The question is at which biaxial strain in the (11-20) plane the mean nearest-neighbour distance of GaInAs2 (P3m1) reaches 2.50 Å, within 0.01 Å. Calculations with PET-MAD-S 1.6 in UPET 0.3.1 answer it. Calculations are available only at -1.5, 0, +1.5 and +3 %, so the answer must be chosen from these settings.

A first calculation at +3 % yields 2.56 Å. Because stretching a crystal usually moves its atoms apart, a value that is too high calls for a move to 0 %. That setting gives 2.52 Å.

From a linear estimate based on the last two runs, the target should lie near -1.5 %. The run at -1.5 %, the nearest available setting, gives 2.50 Å. The result is within the tolerance, which ends the search after three runs.